We want the biaxial strain in the (0001) plane at which SrCu5 (P6/mmm) has a volume per atom of 14.759 Å³, give or take 0.030 Å³, and find it with PET-OMAD-S in UPET 0.3.1. We can run calculations at -3, -2, -1 and 0 % and at no other settings.

Starting at 0 %, the result is 15.303 Å³. As stretching a crystal usually gives it more volume, and the result so far is too high, −1 % is tried next. It yields 15.114 Å³. On a straight line through the two most recent points, the target would be met at about −2.9 %. The closest available setting, −3 %, gives 14.764 Å³. That is close enough to the target of 14.759 Å³, and the search stops after three runs.